### Mean nearest-neighbour distance of AlBN2 (P3m1) as a function of strain along [1-100] under uniaxial stress

We want the strain along [1-100] under uniaxial stress that brings the mean nearest-neighbour distance of AlBN2 (P3m1) to 1.6441 Å. A deviation of up to 0.0008 Å is accepted. The runs use PET-OMat-S, in UPET. Only a fixed set of settings is allowed: -2.25, -1.5, -0.75 and 0 %.

At 0 %, the starting point, the value is 1.6494 Å. The result so far is too high. Physics gives a guide here: stretching a crystal usually moves its atoms apart. Following it, we choose -0.75 % and obtain 1.6437 Å. This meets the target of 1.6441 Å. We stop here. To hit 1.6441 Å exactly, one would need about -0.697 %, by interpolation between the runs.